Target effective hole mass search in crystals that contain silicon

This search goes through 10 crystals that contain silicon, calculating the effective hole mass of each in turn with r2SCAN+D3(BJ) in VASP, until one reaches 0.532 mₑ within 0.080 mₑ. Prior to these calculations, PBEsol was used to relax the structures.

Each candidate's band gap, known from earlier calculations, is shown in the table.

```
candidate         band gap (eV)
SiSnC2O8 (Imm2)           2.982
SiGeP2O (Cc)              1.349
Si5PbC6 (P3m1)            0.532
Si2GeSnO8 (Immm)          3.228
SiGeSn2O8 (Cmm2)          2.146
Li4SiO4 (Cmcm)            6.145
SiGeAs2O (Cc)             1.020
Mg2SiGeO6 (R3)            5.471
SiGe2SnO8 (Imm2)          2.498
SiGe4SnN8 (C2/m)          1.963
```

Guiding the choice is a trend from earlier results for crystals that contain silicon: those with a larger band gap mostly have a larger effective hole mass.

First up: SiGe4SnN8, with an effective hole mass of 0.778 mₑ. Since the result exceeds the target, SiGeP2O follows, with a smaller band gap of 1.349 eV, and yields 0.668 mₑ. Linear estimate: a band gap near 0.590 eV. The closest remaining candidate is Si5PbC6 at 0.532 eV, which yields 0.611 mₑ. This is the crystal that was looked for. It meets 0.532 mₑ, and the search needed three runs.